### Search for the share of Ti replaced by Co that gives Ti (fcc) a target density

At which share of Ti replaced by Co does Ti (fcc) have a density of 5.4 g/cm³? A deviation of up to 0.2 g/cm³ is accepted. The search uses PBE calculations run in SIESTA. Only the settings 0, 25, 50 and 100 % are available for runs.

At 50 %, the first run gives 6.7 g/cm³. The value is too high. A single run cannot show the direction. So a second run is made at 100 %, giving 9.0 g/cm³. Drawing a straight line through the last two runs puts the target at about 22 %. The run is made at 25 %, as close as possible. It gives 5.5 g/cm³. This lies within the tolerance. The search ends after three runs.

The table that follows records each run of the procedure above in its order of execution.

<table>
<tr><th>share replaced (%)</th><th>density (g/cm³)</th></tr>
<tr><td>50</td><td>6.7</td></tr>
<tr><td>100</td><td>9.0</td></tr>
<tr><td>25</td><td>5.5</td></tr>
</table>